This page records a search for the number of layers that gives MoS2 (P6_3/mmc) an electron affinity of 4.631 eV, within 0.010 eV. All runs were made with LDA in SIESTA. All structures had been relaxed beforehand, with PBE+D3(BJ). Only the settings 1, 2, 3 and 4 layers can be used for the runs.

First, 3 layers is tried. This gives 4.591 eV.

The result is too low, and the direction cannot be told from a single run. At 1 layer, 4.420 eV is then found.

The search is turned around to 4 layers, on the other side. This gives 4.636 eV.

Since the tolerance is satisfied, the search stops at this point, after three runs.